Search over share of Ta replaced by Nb for a target density of TaN (P-62m)

Runs with PBEsol in VASP 6.6.1 were carried out on TaN (P-62m) to find the share of Ta replaced by Nb that gives a density of 14.27 g/cm³, within 0.30 g/cm³. The choice of setting is confined to 0, 16.7, 50, 83.3 and 100 %, as runs cannot be performed anywhere else.

A first run was made at 100 %, giving 7.90 g/cm³. As the value from the first run, made at the edge of the available settings, was too low, only settings on one side are left to be considered. The run with 83.3 % gives 8.99 g/cm³. A straight line through the last two runs reaches the target at about 2 %. The nearest available setting, 0 %, was run next and gave 14.40 g/cm³. This agrees with the target of 14.27 g/cm³ within the tolerance. The search is therefore completed, after three runs.